## Ga3InBiAs3 (Amm2): pressure required for a given mean nearest-neighbour distance

At which pressure does the mean nearest-neighbour distance of Ga3InBiAs3 (Amm2) come to 2.4780 Å, within 0.0020 Å? This is determined by calculations with PBEsol in VASP. Only 0, 1, 2, 3 and 4 GPa are available as settings for the runs.

A first run at 3 GPa gives a value of 2.4668 Å. Status: the value is too low. It is known that pressure usually brings the atoms closer together. Setting 1 GPa lies on the side this indicates, and its result is 2.4901 Å. A straight line through the two latest points meets the target near 2.0 GPa, so 2 GPa is chosen. Result: 2.4780 Å. That meets the target of 2.4780 Å within the set tolerance, so no further runs are needed.